# Finding a prescribed elastic constant C44 within crystals that contain tellurium

Among 13 crystals that contain tellurium, we seek one with an elastic constant C44 of 27.1 GPa (within 0.6 GPa). Candidates are calculated singly, with MACE-MPA-0 in MACE, until one meets this.

Earlier calculations give the volume per atom for every candidate, as set out in the following table.

```
candidate	structure	volume per atom (Å³)
ZnCoTe2	R-3m	21.2
Zn3HgTe2SeS	P3m1	27.5
Y2PTe2O	P-3m1	21.7
GaTe	rock salt	26.0
GaCuTeSe	P4/mmm	21.1
Zn5Te4S	R3m	28.0
Mg3Te2Se	I-4m2	31.7
GaAuGeTe4	I-4	31.9
TiCdTeO2	P4/mmm	18.0
Zn3TeO6	R3	11.2
Mg5Te4Se	R3m	32.7
Mg2Zn3CdTe6	P3m1	32.6
Pt4TeS7	R3m	21.8
```

The choice is guided by earlier results for crystals that contain tellurium, in which those with a larger volume per atom mostly have a lower elastic constant C44.

We start with ZnCoTe2. Its elastic constant C44 is 23.3 GPa.

The result is below the target. We therefore move to a smaller volume per atom and take TiCdTeO2 (18.0 Å³), which gives 15.2 GPa.

The result for TiCdTeO2 runs against the expected tendency and moves away from the target. Other things besides volume per atom must play a part, so the search continues. Since the value falls short of the target, the next candidate should have a smaller volume per atom. This is Zn3TeO6, at 11.2 Å³, which yields 27.0 GPa.

This is the crystal that was sought, so the search stops after three runs.